To determine which of 9 crystals of space group Pmm2 that contain sulfur has a formation energy of −0.39 eV/atom (tolerance 0.05 eV/atom), successive MACE-MPA-0 calculations were performed in MACE, one candidate at a time. Earlier calculations provide the mean nearest-neighbour distance of each candidate. These are collected in the following table.

```
candidate,mean nearest-neighbour distance (Å)
CsGaSO,2.2907
CsAlSO,2.2376
Cd2Sn2TeSeS2,2.8249
InCuSO,2.1696
ScCuSO,2.1171
LaNbPb2S2O4,2.1907
CdCuSeS,2.3903
K2TaNbS6,2.5311
CsInSO,2.4302
```

The selection relied on a trend seen in earlier results for crystals of space group Pmm2 that contain sulfur, in which a larger mean nearest-neighbour distance usually accompanies a higher formation energy.

For the first candidate, LaNbPb2S2O4, the calculation gave −1.73 eV/atom.

The result lies below the target. The next candidate, Cd2Sn2TeSeS2, has a larger mean nearest-neighbour distance (2.8249 Å) and gave −0.39 eV/atom.

As the value lies within the tolerance, this is the crystal sought, found after two runs.